We searched 10 crystals of four elements for one with a band gap of 3.13 eV (within 0.10 eV). Candidates were calculated one after another with PBE in SIESTA. The crystal structures had been relaxed with PBEsol before these calculations.

The candidates and their already known mean atomic masses were as follows.

| candidate | structure | mean atomic mass (u) |
|---|---|---|
| SrSc2ZrO6 | R32 | 36.48 |
| Ba2TiTaO6 | P4/mmm | 59.95 |
| ZrHfGe2O8 | Pmm2 | 45.25 |
| LaYAl2O6 | P4/mmm | 37.78 |
| SrLa2ZrO6 | P2_1/c | 55.27 |
| Ti6NbCo16Mo | I-42m | 59.12 |
| Ti2Nb3VN6 | P3m1 | 42.45 |
| Zn2Al3GaO8 | R-3m | 29.24 |
| LaNiBP | P4/nmm | 59.85 |
| LaTaPb2O6 | C2/m | 83.03 |

Earlier results had shown that, for crystals of four elements, the mean atomic mass and band gap mostly move in opposite directions, a higher mean atomic mass going with a smaller band gap. This informed the choice.

The first candidate was Ti6NbCo16Mo, and its band gap came out as 0.00 eV. The value was below the target. We moved to a lower mean atomic mass and took SrSc2ZrO6 (36.48 u), which gave 3.16 eV. The result was within the tolerance, and the search ended with this crystal.